**GeSiC2 (P-4m2): setting volume per atom by strain along [001] under uniaxial stress**

Target for GeSiC2 (P-4m2): volume per atom of 11.134 Å³, tolerance 0.005 Å³. The setting varied is strain along [001] under uniaxial stress. Calculations use PBEsol in Quantum ESPRESSO. The grid of settings is fixed at -1, -0.5, 0, +0.5 and +1 %, so every run has to use one of these.

Run 1: 0 %, result 11.082 Å³. As stretching a crystal usually gives it more volume, a value that is too low calls for a step toward +0.5 %. That run gives 11.108 Å³. Drawing a line through the last two results gives about +1.00 %. At +1 % the result is 11.136 Å³. Done: 11.136 Å³ at +1 %. Three runs in all.